### Which strain along [010] under uniaxial stress gives the wanted transverse strain for ZrHf2NbN4 (Cmmm)

The transverse strain of ZrHf2NbN4 (Cmmm) should come to 0.22 %, within 0.04 %. I searched for the strain along [010] under uniaxial stress that does this, using PBEsol in Quantum ESPRESSO. Keep in mind that the settings are limited to -2.4, -1.2, +1.2 and +2.4 %.

I began with a run at -2.4 %. It came out at 0.38 %. The value so far is too high. We know that a crystal that is stretched in one direction usually shrinks across it. So I tried +1.2 % next. It gives -0.18 %.

A straight line through the two latest results hits the target near -1.4 %. The nearest setting is -1.2 %, and there the result was 0.19 %. This lies within the tolerance of the target. The search took three runs.

The table below lists every run in order.

| strain (%) | transverse strain (%) |
|---|---|
| -2.4 | 0.38 |
| 1.2 | -0.18 |
| -1.2 | 0.19 |